## Matching a wanted formation energy within crystals that contain zirconium

I wanted to find, among 14 crystals that contain zirconium, one with a formation energy of -2.129 eV/atom give or take 0.100 eV/atom. Each candidate was calculated in turn with PBEsol in Quantum ESPRESSO. The table below lists the mean nearest-neighbour distance of every candidate, as known from earlier calculations.

```
candidate    structure  mean nearest-neighbour distance (Å)
Zr2CrN        P6_3/mmc                                2.403
Ba2ZrRuO6       P4/mmm                                2.186
Zr2HfAl3Ni3       Amm2                                2.551
ZrMoN2            P312                                2.201
Sr2ZrSnO6         P4mm                                2.205
ZrTiSiGe        P2_1/m                                2.558
ZrTiO4          Pmn2_1                                1.885
Zr2CN           P4/nmm                                2.276
ZrTi2MoSi4        Pmm2                                2.568
Zr3HfO8           Amm2                                2.066
ZrHfGe2O8        I-4m2                                1.812
Sc2ZrN3          P-3m1                                2.240
ZrV2N3           P-3m1                                2.093
Zr2TiN3         I4/mmm                                2.170
```

I chose the next candidate using a trend from earlier results: for crystals that contain zirconium, a larger mean nearest-neighbour distance mostly means a higher formation energy. I started with Sr2ZrSnO6, which gives -2.826 eV/atom. The value is too low, so Zr2CrN is tried next for its larger mean nearest-neighbour distance of 2.403 Å. It gives -0.683 eV/atom. Fitting a straight line to the last two results, the target should be at a mean nearest-neighbour distance of roughly 2.269 Å. The closest remaining candidate is Zr2CN (2.276 Å), which gives -1.489 eV/atom. This is too high, so a crystal with a smaller mean nearest-neighbour distance is next: Sc2ZrN3, with 2.240 Å. It gives -2.102 eV/atom. That matches -2.129 eV/atom, so this is the crystal I was after, found in four runs.